### Which of the silver-doped crystals has the wanted change in volume per atom

Goal: among 10 silver-doped crystals, one with a change in volume per atom of 2.5 %, within 0.1 %. The change in volume per atom is calculated per candidate with PBEsol in VASP. Earlier calculations give the distance to the site's neighbours for every candidate. These values are collected in the following table.

| candidate | crystal structure | defect | mean distance to neighbours (Å) |
|---|---|---|---|
| MgAl7 | R-3m | Ag-doped, cell of 32 atoms | 2.91 |
| ZnCdSeS | Pmm2 | Ag-doped, cell of 32 atoms | 2.52 |
| ZnGaInTe4 | I-4 | Ag-doped, cell of 35 atoms | 2.74 |
| Ga2CdGeN4 | I-4 | Ag-doped, +1.5% biaxial strain in the (001) plane, cell of 32 atoms | 2.22 |
| BaLaCuBO5 | P4bm | Ag-doped, cell of 36 atoms | 2.08 |
| Rh | fcc | Ag-doped, cell of 27 atoms | 2.71 |
| MgZnO2 | R-3m | Ag-doped, cell of 28 atoms | 2.27 |
| Al3Pd2 | C2/m | Ag-doped, −1.5% biaxial strain in the (11-20) plane, cell of 30 atoms | 2.71 |
| ZnCd3SeS3 | Pm | Ag-doped, cell of 32 atoms | 2.52 |
| Cd2HgTe3 | P3m1 | Ag-doped, cell of 24 atoms | 2.72 |

Among silver-doped crystals, a larger distance to the site's neighbours has mostly gone with a smaller change in volume per atom in earlier results. The search uses this to choose candidates.

Starting with Ag-doped ZnCd3SeS3, we get 0.8 %.

We need a higher value and therefore a smaller distance to the site's neighbours. The next candidate, Ag-doped MgZnO2 (2.27 Å), yields 2.5 %.

The search ends with this crystal, which meets the target after two runs.